## Target uniaxial stress of WMo2Se2S4 (Cm): determination of the strain along [010] under uniaxial stress

Target: a uniaxial stress of -1.5 GPa for WMo2Se2S4 (Cm), within 0.3 GPa, set by strain along [010] under uniaxial stress. Runs use PBE+D3(BJ) in VASP. Runs can be performed at -1.5, -0.75, +0.75 and +1.5 % and at no other setting.

The first run, at +1.5 %, gives 2.9 GPa. Because more stretching needs more tensile stress, a value that is too high calls for a move to +0.75 %. That setting gives 1.5 GPa.

The last two runs, joined by a straight line, reach the target at about -0.86 %. The run at -0.75 %, the nearest setting, yields -1.6 GPa. The result is within the tolerance, so the search stops here, after three runs.